Which share of Te replaced by Se brings the bulk modulus of Li3TlTe3 (Pm-3m) to 32.76 GPa, give or take 0.50 GPa? The answer comes from PBEsol calculations in VASP 6.6.1. No values are stored for settings other than 0, 33.3, 66.7 and 100 %.

The search opens with a run at 100 %, which gives 39.97 GPa. A first run at the edge of the range gave a value that was too high. Because settings remain on one side only, 33.3 % is tried next. It gives 32.76 GPa. This is within the tolerance, so the search ends here.